The search covers 11 crystals that contain nitrogen and stops at one whose elastic constant C33 is 71 GPa, within 10 GPa. Calculations use PET-MAD-S 1.6 in UPET, one candidate per run.

For each candidate, the volume per atom is already known from earlier calculations:

\begin{tabular}{lrr}
\hline
candidate & structure & volume per atom (Å³) \\
\hline
GaBSbN & P3m1 & 15.193 \\
TaNbN & P31m & 13.427 \\
Hf5SiN8 & R-3m & 12.315 \\
Na2IN & P-6m2 & 25.015 \\
Ga2InSbN2 & P3m1 & 17.217 \\
ScAlGaN3 & I4mm & 9.729 \\
HgCN2 & R-3m & 14.015 \\
HfNb2V2N5 & R3m & 10.181 \\
YGa2InN4 & P3m1 & 14.080 \\
ZrMoN2 & R-3m & 11.054 \\
Y2Nb2SeSN4 & P-6m2 & 15.295 \\
\hline
\end{tabular}

Among crystals that contain nitrogen, a larger volume per atom mostly goes with a lower elastic constant C33, according to earlier results. This guides the choice of candidates.

First calculated is YGa2InN4. Its elastic constant C33 comes out as 270 GPa. The result lies above the target. Next is Na2IN, whose volume per atom of 25.015 Å³ is larger, and the calculation gives 33 GPa. The result is too low, so the next candidate has a smaller volume per atom: Ga2InSbN2, with 17.217 Å³. It gives 116 GPa. Result of the search: no match. Over three runs, the computed values together with the search rule have placed the expected volume per atom between 17.217 Å³ and 25.015 Å³, and no untried candidate is in that range. The closest value obtained is 33 GPa for Na2IN.